The target is a mean nearest-neighbour distance of 1.9021 Å for GaAlN2 (Pmn2_1), with a tolerance of 0.0009 Å. We vary the pressure and compute each setting with TPSS in VASP. The setup permits runs at 0, 2, 4 and 6 GPa. No intermediate or further settings enter the calculation.

At 0 GPa, the first calculation yields 1.9075 Å. The current value is too high. Since pressure usually brings the atoms closer together, the search moves to 2 GPa, which gives 1.9016 Å. The result meets the target of 1.9021 Å within the tolerance, so the search stops here. Interpolating between the runs, we place exactly 1.9021 Å at about 1.83 GPa.